Problem: which of 12 crystals of space group P3m1 has a density of 8.08 g/cm³, within 0.20 g/cm³? We calculate the density one candidate at a time, with PBE+D3(BJ) in GPAW. The mean atomic mass of each candidate is already known. It is listed below.

```
candidate,mean atomic mass (u)
Bi5AsTe3Se3,145
MgZn2O3,34
ZnPbI4,130
ZrTeSe,99
WMo3TeSe7,96
NbVW2S8,64
ReW2SnS8,77
Mo4Se7S,81
ZrTiS4,45
TiSnS4,49
Cd2AsI,107
CuSbPBr,74
```

For crystals of space group P3m1, earlier results link the mean atomic mass to the density. A higher mean atomic mass mostly comes with a higher density. The search follows this trend. First we take TiSnS4. Its density is 3.96 g/cm³. This is too low. So we choose a crystal with a higher mean atomic mass: Bi5AsTe3Se3, with 145 u. It gives 8.11 g/cm³. The tolerance is met. We have found the crystal after two runs.